Question: which strain along [001] under uniaxial stress gives YSc4N5 (I4/mmm) a transverse strain of 0.091 %, to within 0.020 %? Runs with VASP 6.6.1 at the PBEsol level settle it. We can run at -1, -0.5, +0.5 and +1 % and at no other setting.

At +1 %, the starting value is −0.195 %. The current value is too low. A crystal that is stretched in one direction usually shrinks across it, so −0.5 % is the next choice, and it gives 0.101 %. That meets the target: −0.5 % gives 0.101 %, after two runs.